We look for the biaxial strain in the (001) plane that brings the volume per atom of Cd3SiO5 (P4/nmm) to 13.01 Å³, allowing a deviation of 0.01 Å³. Each run uses PBEsol in VASP 6.6.1. Runs are possible at -0.5, 0, +0.5 and +1 % and at no other setting.

We start at +1 %. The result is 13.05 Å³. It is known that stretching a crystal usually gives it more volume. Since the value so far is too high, this points the search toward 0 %, and that setting gives 12.96 Å³. The linear estimate from the last two runs is about +0.56 %. The closest setting we can use is +0.5 %, and there the result is 13.00 Å³. That result is close enough to 13.01 Å³, and the search stops after three runs.